Finding the pressure that gives MnNiSi (P6_3/mmc) a chosen lattice parameter a

We want to find the pressure at which MnNiSi (P6_3/mmc) has a lattice parameter a of 3.8727 Å, give or take 0.0020 Å. To get there we run PBEsol calculations in the unnamed plane-wave code. The list of possible settings is short: 0, 1.5, 3 and 6 GPa. Nothing outside that list can be run.

A first run at 0 GPa gives 3.9050 Å. The value so far is too high. We know that pressure usually shortens the lattice parameters, so the next setting should be on the side this points to. That is 1.5 GPa, and it gives 3.8968 Å.

A straight line through the two most recent points crosses the target at about 5.9 GPa. Running at the nearest setting, 6 GPa, gives 3.8739 Å. That falls within the tolerance, so we are done.